The question in this section is which of 11 crystals of space group Pmn2_1 has a density of states near the Fermi level of 0.389 states/eV per atom, to within 0.010 states/eV per atom. The density of states near the Fermi level was calculated one candidate at a time with RPBE in VASP 6.6.1. All structures had first been relaxed with PBEsol, and these relaxed structures were then used for the calculations.

Below is a table of the candidates with their mean atomic mass, which is already known.

```
candidate  mean atomic mass (u)
AuIrGe2                     134
AuPdGe2                     112
NiAuGe2                     100
VMnP2                        42
VTeO                         65
TiNiSi2                      41
VSeO                         49
VSO                          33
AuRuGe2                     111
Hf2SiC                       99
ZrNiGe2                      74
```

Among crystals of space group Pmn2_1, previous results show that the density of states near the Fermi level is mostly lower where the mean atomic mass is higher, so the choice was guided by the mean atomic mass.

1. I began with VSeO, which gives 0.546 states/eV per atom.
2. The value is above the target, so the next candidate has a higher mean atomic mass. This is Hf2SiC (99 u), which gives 0.443 states/eV per atom.
3. The last two results give a linear estimate of about 125 u for the mean atomic mass. Among those left, AuIrGe2 comes nearest at 134 u, and its result is 0.323 states/eV per atom.
4. Based on a straight line through the last two results, the mean atomic mass needed is about 115 u. The closest remaining candidate is AuPdGe2 (112 u), giving 0.386 states/eV per atom.

This is close enough to 0.389 states/eV per atom to meet the tolerance, so this crystal is the one that was wanted.